Among 17 crystals of space group P3m1, I searched for one whose basal-plane lattice thermal conductivity at 300 K is 9.9 W/(m K) to within 1.0 W/(m K). Each candidate was calculated separately with PET-OMat-S in UPET 0.3.1. The transverse speed of sound of each candidate is known from earlier calculations and is listed below.

```
candidate,transverse speed of sound (km/s)
Mg2ZnCdTe4,1.8
Al3Ga2InP6,3.6
Zn5HgSe2S4,2.3
Zn2Cd2Te3Se,1.7
In6SbP5,2.3
Mg2ZnCdS4,2.5
MgZn3Se4,2.3
Ga3InSb2As2,2.3
MgZnSe2,2.2
MgZn2SeS2,2.6
CaMg2AsP,3.6
Mg2ZnCdSe4,2.0
Mg2ZnCdO4,2.9
Al2InAs3,2.8
InAlN2,3.7
Al4Sb3As,2.7
CdHgS2,1.7
```

Earlier results for crystals of space group P3m1 link the two properties: a higher transverse speed of sound mostly means a higher basal-plane lattice thermal conductivity at 300 K. I pick the candidate accordingly.

Starting candidate: CdHgS2, result 2.6 W/(m K). To bring the value up, I picked Mg2ZnCdSe4, with a higher transverse speed of sound (2.0 km/s), and got 6.0 W/(m K). The result is below the target. Next came Zn5HgSe2S4, with a higher transverse speed of sound of 2.3 km/s, which gave 3.4 W/(m K). For Zn5HgSe2S4 the value moved the wrong way, so the transverse speed of sound is only a rough guide. The search continued. Since the value falls short of the target, I took Mg2ZnCdS4, whose transverse speed of sound is higher at 2.5 km/s. The result was 9.4 W/(m K). For Mg2ZnCdS4 I obtained 9.4 W/(m K), which meets the target. In total I needed four runs.